# A crystal with the wanted effective electron mass among crystals that contain nitrogen

Question: which of 14 crystals that contain nitrogen has an effective electron mass of 0.50 mₑ, within 0.01 mₑ? The effective electron mass is calculated for one candidate at a time, with PW91 in SIESTA. Structures used here were first relaxed at the PBE level.

From previous calculations, the minimum direct gap of each candidate is listed below.

```
candidate	minimum direct gap (eV)
LaScGaN3 (P3m1)	1.0
Si2Ge3PbN8 (Pm)	1.3
ZnSiN2 (R3m)	0.7
Ge2N2O (Cmc2_1)	2.6
Sc5AlIn2N8 (P3m1)	1.6
Si3N4 (P6_3/m)	4.4
Al5Ga2BN8 (P3m1)	3.0
ScAlInN3 (P3m1)	2.3
Zn4SiGeSn2N8 (P1)	1.3
BaTeCNCl (P2_1/m)	2.8
Y3Sc2InN6 (P3m1)	1.0
AlGa5In2N8 (P3m1)	0.6
Sc5In3N8 (Pmm2)	1.0
ScInN2 (Pmmn)	1.8
```

Earlier results for crystals that contain nitrogen show that those with a larger minimum direct gap mostly have a larger effective electron mass. This guides the choice.

The first calculation, for Si2Ge3PbN8, gives 0.33 mₑ. The result is below target. Next comes Sc5AlIn2N8, whose minimum direct gap is larger at 1.6 eV, and it gives 0.32 mₑ. For Sc5AlIn2N8 the value went the wrong way. The minimum direct gap alone does not decide the outcome. To bring the value up, Ge2N2O is chosen (minimum direct gap 2.6 eV, larger). Result: 0.33 mₑ. The result lies below the target. The next candidate therefore has a larger minimum direct gap: Al5Ga2BN8, at 3.0 eV, which gives 0.32 mₑ. Contrary to the guide, Al5Ga2BN8 gives a result further from the target. The search goes on with the minimum direct gap as a rough pointer only. To bring the value up, Si3N4 is chosen (minimum direct gap 4.4 eV, larger). Result: 0.50 mₑ. Match found. The search ends with this crystal.